Which biaxial strain in the (0001) plane brings the volume per atom of Si7Ge (R3m) to 20.4 Å³, give or take 0.1 Å³? The answer comes from LDA calculations in VASP 6.6.1. Results are available for -2, -1, 0, +1 and +2 %, and nowhere in between.

A first calculation at 0 % yields 20.1 Å³. The value so far is too low. Since stretching a crystal usually gives it more volume, the next run uses +1 %, which gives 20.4 Å³. Since this lies within the tolerance of the target, no further runs are needed.